# Target maximum zone-centre phonon frequency without LO shift of CdZnS2 (P3m1) and the corresponding biaxial strain in the (0001) plane

For CdZnS2 (P3m1), the biaxial strain in the (0001) plane that brings the maximum zone-centre phonon frequency without LO shift to 354.84 cm⁻¹ within 1.00 cm⁻¹ was sought through calculations with r2SCAN in the unnamed code. Runs are restricted to the settings -4.5, -3, -1.5 and 0 %.

The calculation at 0 %, the first of the series, gave 339.77 cm⁻¹. With the first run placed at the end of the range and its value found to be too low, the settings on one side were excluded. The calculation at -3 % followed and gave 355.41 cm⁻¹. The value agrees with the target of 354.84 cm⁻¹ within the tolerance, and the search was therefore stopped after two runs. Between the runs, exactly 354.84 cm⁻¹ is reached by interpolation at about -2.89 %.